We set out to find which of 10 crystals of four elements has a band gap of 1.604 eV, within 0.100 eV, calculating the band gap with PBEsol in GPAW 26.7.0 for one candidate at a time. All calculations start from structures that had previously been relaxed with LDA. We started from the known mean atomic mass of all candidates, given in the table below.

```
candidate    structure  mean atomic mass (u)
Co2PtIr2Ru          Pm                   133
KGaCuAs2         P-4m2                    64
YScAl2O6            R3                    28
In3Au2Pd2Sn       Amm2                   134
ZrTiGe2O6       P4/mmm                    38
In2Cd3GeO8          Cm                    55
TiSnPb2O6         P4mm                    68
TaVCrC           P-3m1                    74
Ba2TiSnO6         P4mm                    54
Ni2PdPtO4         C2/m                    60
```

Among crystals of four elements, a higher mean atomic mass has generally gone together with a smaller band gap in earlier results, so the search was steered accordingly.

1. The first candidate was YScAl2O6, whose band gap came out as 4.541 eV.
2. That was higher than wanted, so the search continued with TaVCrC, which has a higher mean atomic mass at 74 u. Its result was 0.000 eV.
3. Following a straight line through the previous two results, we looked for a mean atomic mass near 58 u. The best match left was Ni2PdPtO4, with 60 u, and it gave 0.000 eV.
4. With the value below the target, we moved to ZrTiGe2O6, whose mean atomic mass of 38 u is lower, and found 1.113 eV.

No crystal matching the target of 1.604 eV was found. According to the rule that steered the search and the values computed so far, the wanted crystal would have a mean atomic mass somewhere between 28 u and 38 u, and the untried candidates all lie outside this window. The result closest to it was ZrTiGe2O6's, at 1.113 eV, after four runs in all.